### ZrHfS4 (P-3m1): finding the biaxial strain in the (0001) plane that gives the wanted volume per atom

We want the volume per atom of ZrHfS4 (P-3m1) to be 21.389 Å³, give or take 0.060 Å³. The setting we change is the biaxial strain in the (0001) plane. Each run is a PBE+D3(BJ) calculation in GPAW 26.7.0. Pick from -1.6, -0.8, 0, +0.8 and +1.6 %. Those are the only settings we can run.

We start at +1.6 %. The result is 22.197 Å³. With the value too high, we look to what we know: stretching a crystal usually gives it more volume. This points to +0.8 %, which gives 21.923 Å³.

From the last two runs, a linear estimate puts the target at about −0.76 %. We take −0.8 %, the closest available. It gives 21.367 Å³. The search ends here, after three runs, since this result meets the target within the tolerance.